For LuAuGe (P6_3mc), the lattice parameter a should come to 4.43 Å, within 0.01 Å. Calculations with MACE-MPA-0 in MACE determine the pressure needed. Calculations are available only at the following settings: 0, 4, 8 and 12 GPa.

The first run, at 4 GPa, gives 4.39 Å.

The value so far is too low. Since pressure usually shortens the lattice parameters, the next run moves to 0 GPa, which gives 4.43 Å.

Here the result meets the tolerance, and the search ends.